Screening of crystals of space group C2 for a target band gap

The task is to find, among 12 crystals of space group C2, one with a band gap of 5.59 eV within 0.20 eV. Candidates are calculated one by one with HSE06@PBE in GPAW. Structural relaxation preceded these calculations and used r2SCAN. Known values of the mean atomic mass for all candidates:

```
candidate,mean atomic mass (u)
Cd2TeSe,107.8
Y2TaNbO8,48.3
LaTa2AlS8,65.4
Al8Sb4As3P,59.9
Na3LiNb4O12,32.0
Hf3Ge3N8,61.8
B3AsO6,20.3
Ta3NbN4,86.5
SnSiO4,35.1
K2TaNbO6,44.8
Si3GeO8,23.7
GeC3O8,19.7
```

Among crystals of space group C2, a higher mean atomic mass has mostly gone with a smaller band gap in earlier results, and the search uses this as a guide. The calculation for B3AsO6 comes first and yields 6.20 eV. The result is too high. A crystal with a higher mean atomic mass follows, Na3LiNb4O12 at 32.0 u, and gives 5.75 eV. Its result meets the target of 5.59 eV within the tolerance, and the search among the crystals ends.